## Dependence of the volume per atom of Bi2Te3 (R-3m) on strain along [11-20] under uniaxial stress

Calculations with rVV10, performed in the unnamed plane-wave code, were used to establish at which strain along [11-20] under uniaxial stress the volume per atom of Bi2Te3 (R-3m) came to 36.361 Å³ within a tolerance of 0.030 Å³. Runs were possible only at the following settings: -3, -1.5, 0, +1.5 and +3 %.

At −3 %, the initial calculation yielded 35.756 Å³.
The current value was too low, and because stretching a crystal usually gives it more volume, the search turned to the side this implied. At 0 % the result was 36.131 Å³.
The last two results, joined by a straight line, pointed to roughly +1.8 %. Since +1.5 % was the nearest available setting, the run was made there, giving 36.301 Å³.
Continuing in the same direction, the next calculation was carried out at +3 % and gave 36.460 Å³.
The target of 36.361 Å³ lay between the results for the neighbouring settings +1.5 % and +3 %, but neither came within the tolerance. The closer of the two was +1.5 %, with 36.301 Å³. A straight-line interpolation between the two results placed the target at about +2.1 %.